Among 14 crystals that contain strontium, I looked for an elastic constant C13 of 84 GPa to within 3 GPa, calculating one candidate at a time with SevenNet-l3i5 in SevenNet 0.13.0.

Here is the formation energy of each candidate, as found in earlier calculations.

\begin{tabular}{lrr}
\hline
candidate & structure & formation energy (eV/atom) \\
\hline
SrCd2F6 & P-3m1 & -2.805 \\
Sr2LaTaO6 & R-3 & -3.097 \\
SrHf2PbO6 & P4/mmm & -2.953 \\
Sr2TiPbO6 & P4mm & -2.375 \\
Sr2HfTiO6 & P4mm & -3.248 \\
SrCa2Sb2 & P-3m1 & -1.012 \\
SrZn2Ga2 & P4/nmm & -0.364 \\
Na4SrCS & P-6m2 & 0.040 \\
Sr3LiSbO6 & R-3c & -2.402 \\
SrTiO3 & R3m & -3.145 \\
BaSrTa2O6 & P4/mmm & -2.867 \\
SrCaCu2Se4 & P4/mmm & -0.942 \\
BaSrPb2O6 & P4/mmm & -1.647 \\
BaSr5GaBiO2 & P4/mmm & -1.419 \\
\hline
\end{tabular}

For crystals that contain strontium, earlier results show a clear tendency: a higher formation energy mostly comes with a lower elastic constant C13. I let this guide the choice.

I began with Sr3LiSbO6 and got 41 GPa.

The value is too low, so the next candidate has a lower formation energy: Sr2HfTiO6, at -3.248 eV/atom, giving 81 GPa.

That meets the target of 84 GPa, so this crystal is the one.